The aim here is to find the share of Sb replaced by As at which Ga2In4Sb3P3 (Cm) has a mean nearest-neighbour distance of 2.4943 Å, within 0.0030 Å. The calculations use PBEsol in VASP. We only have calculations at 0, 33.3, 66.7 and 100 %, so those are the settings to choose from.

The search begins at 100 %, with a result of 2.4769 Å. At the end of the range, the first run gave a value that is too low. That leaves settings on one side only. Next is 66.7 %, which gives 2.4954 Å. This lands within the tolerance around the target of 2.4943 Å, so no further runs are needed.